### Locating a given mean nearest-neighbour distance among crystals that contain zinc

The question considered is which of 11 crystals that contain zinc reaches a mean nearest-neighbour distance of 2.1354 Å, with a tolerance of 0.0200 Å. The mean nearest-neighbour distance is computed candidate by candidate, with PET-MAD-S 1.6+D3(BJ) in UPET. Listed below is the mean atomic mass of each candidate, which is known beforehand.

| candidate | mean atomic mass (u) |
|---|---|
| Zn2TeS (P3m1) | 73 |
| ZnO (rock salt) | 41 |
| Zn4Te2SeS (Amm2) | 78 |
| Zn2Cd3HgSe6 (P3m1) | 95 |
| Ba2ZnSb2 (Ibam) | 117 |
| ZnHgSeS (R3m) | 94 |
| ZnSnO3 (R3m) | 46 |
| Zn4HgSe2S3 (R3m) | 72 |
| Mg2ZnCdTe4 (P-4m2) | 92 |
| LiZnAs (half-Heusler) | 49 |
| Zn3SeS2 (Imm2) | 57 |

Among crystals that contain zinc, a higher mean atomic mass has mostly gone with a larger mean nearest-neighbour distance in earlier results, and the search uses this as a guide.

The search starts with Zn4HgSe2S3, which gives 2.3660 Å. The value is above the target. Next comes a crystal with a lower mean atomic mass: LiZnAs, at 49 u. Its result is 2.5333 Å. For LiZnAs, the value departed from the target against expectation, which indicates that the mean atomic mass is not the only relevant factor. As the result exceeds the target, the next candidate should have a lower mean atomic mass. ZnO, with 41 u, yields 2.1229 Å. The search therefore ends with this crystal, having required three runs in total.